Calculations with PBEsol in Quantum ESPRESSO are used to identify the biaxial strain in the (110) plane that brings the in-plane stress of Ca2Nb2O7 (Fd-3m) to −1.4 GPa, within 0.3 GPa. Results can be obtained at -1, -0.5, +0.5 and +1 %, and at no other settings.

The search begins at +0.5 %, where the result is 1.6 GPa. It is known that more stretching needs more tensile stress. As the value at this stage is too high, the search proceeds to −1 %, which gives −3.2 GPa.

Drawing a straight line through the two most recent runs gives an estimate of about −0.44 %. Of the available settings, −0.5 % lies nearest, and the run there gives −1.6 GPa. This agrees with the target within the tolerance, so no further calculation is required.

All of the runs are collected below, in the sequence in which they were made.

| strain (%) | in-plane stress (GPa) |
|---|---|
| 0.5 | 1.6 |
| −1 | −3.2 |
| −0.5 | −1.6 |